### Density across crystals of space group P4/mmm: a screening study

One candidate at a time, the density of 11 crystals of space group P4/mmm is calculated with r2SCAN+rVV10 in the unnamed code until one lies within 0.10 g/cm³ of 4.09 g/cm³.

The following table gives the mean atomic mass of each candidate, which is already known.

<table>
<tr><th>candidate</th><th>mean atomic mass (u)</th></tr>
<tr><td>Ti2CuW</td><td>85.78</td></tr>
<tr><td>InNiCu2</td><td>75.15</td></tr>
<tr><td>GaRh5P</td><td>87.89</td></tr>
<tr><td>AlNi2Ge</td><td>54.25</td></tr>
<tr><td>Ba2InSbO6</td><td>60.72</td></tr>
<tr><td>Ti3Ni2Mo</td><td>59.49</td></tr>
<tr><td>Sn4Te2SeS</td><td>105.13</td></tr>
<tr><td>ZrHfPb2O6</td><td>78.01</td></tr>
<tr><td>Ba2HfTiO6</td><td>59.70</td></tr>
<tr><td>BaHf2PbO6</td><td>79.75</td></tr>
<tr><td>Ca3ZnO4</td><td>31.20</td></tr>
</table>

The choice draws on earlier results for crystals of space group P4/mmm: those with a higher mean atomic mass mostly show a higher density.

Starting with Ti3Ni2Mo, the calculation gives 7.03 g/cm³.

Too high. Next comes Ca3ZnO4, whose mean atomic mass is lower, at 31.20 u, and its result is 4.08 g/cm³.

Here the search stops, since this crystal meets the target within the tolerance.